The search concerns 11 crystals with the zinc-blende structure. The aim is to find one with a band gap of 1.28 eV ± 0.06 eV, calculating the candidates one at a time with WC in GPAW. Relaxation of the structures was done separately, with PBE, before the present calculations. The mean atomic mass of each candidate is already known and is listed below.

| candidate | mean atomic mass (u) |
|---|---|
| BP | 21 |
| AlP | 29 |
| GePb | 140 |
| SiGe | 50 |
| InSb | 118 |
| InAs | 95 |
| GaP | 50 |
| CdSe | 96 |
| ZnTe | 96 |
| FeN | 35 |
| GaN | 42 |

In earlier results for crystals with the zinc-blende structure, the mean atomic mass and the band gap mostly move in opposite directions: a higher mean atomic mass comes with a smaller band gap. The search uses this. The first candidate is ZnTe. Its band gap comes out as 1.00 eV. The value lies below the target. Next comes InAs, which has a lower mean atomic mass, namely 95 u, and gives 0.00 eV. InAs does not follow the expected trend, since its result lies further from the target. The mean atomic mass is not the only influence. The search is continued. Since the value is too low, the search moves to a lower mean atomic mass. BP, with 21 u, gives 1.30 eV. The result matches the target of 1.28 eV within the tolerance. This crystal is the one looked for.